Using r2SCAN in VASP, we go through 12 crystals of space group Cmmm one at a time, looking for a volume per atom of 13.55 Å³ within 0.20 Å³. We start from the known mean atomic mass of each candidate:

| candidate | mean atomic mass (u) |
|---|---|
| WMoSi4 | 65 |
| Zr3HfN4 | 64 |
| CoNi2RuSi8 | 42 |
| Zn2GeO4 | 38 |
| W2SiGe | 117 |
| W3Mo | 162 |
| Ta2NiO6 | 57 |
| La4TeSO4 | 78 |
| Hf3TiB4 | 78 |
| Fe4Co3Ni | 57 |
| BaCuO2 | 58 |
| CaZnCu4 | 60 |

Earlier results for crystals of space group Cmmm show that those with a higher mean atomic mass mostly have a larger volume per atom. We use this to guide the choice. Our first calculation, for W3Mo, gives 15.91 Å³. The value is too high. Going to a lower mean atomic mass, the next candidate is W2SiGe at 117 u, giving 14.94 Å³. That is too high, so next we take a crystal with a lower mean atomic mass: La4TeSO4, whose mean atomic mass is 78 u. It gives 21.18 Å³. This goes against the rule of thumb: La4TeSO4 takes us further from the target. The mean atomic mass is only part of the story, so we keep looking. Since the result is above the target, we pick Zn2GeO4, with a lower mean atomic mass of 38 u. Result: 10.43 Å³. That is too low, so next we take a crystal with a higher mean atomic mass: WMoSi4, whose mean atomic mass is 65 u. It gives 13.41 Å³. That matches 13.55 Å³ within the tolerance, so this crystal is our answer.